This workflow searches 9 crystals that contain manganese for a maximum atomic spin moment of 0.900 μB, accepting results within 0.070 μB. Each candidate is calculated in turn with LDA in CP2K 2026.2. Before these calculations, all structures had been relaxed with PBEsol. The density of states near the Fermi level of each candidate is known from earlier calculations and is listed below.

```
candidate,DOS within 0.2 eV of the Fermi level (states/eV per atom)
MnO2 (Pnnm),0.3
MnInO3 (P6_3/mmc),0.2
MnFe2NiB2 (Fmm2),0.6
MnFeCo2 (P2/m),1.0
Mn3FeSi4 (R3),0.8
La2TiMnS6 (Fm-3m),0.4
LaMnZn2 (P4/mmm),0.8
CaMnBi2 (P4/nmm),0.3
MgMnGe2N4 (Cm),0.1
```

In earlier results for crystals that contain manganese, crystals whose density of states near the Fermi level is higher mostly have a maximum atomic spin moment that is smaller. This trend steers the search.

The first candidate is MnO2, with a calculated maximum atomic spin moment of 2.572 μB. The result lies above the target. We therefore move to a higher density of states near the Fermi level and try Mn3FeSi4 (0.8 states/eV per atom), which gives 0.908 μB. This is the crystal the search was looking for, so it ends here.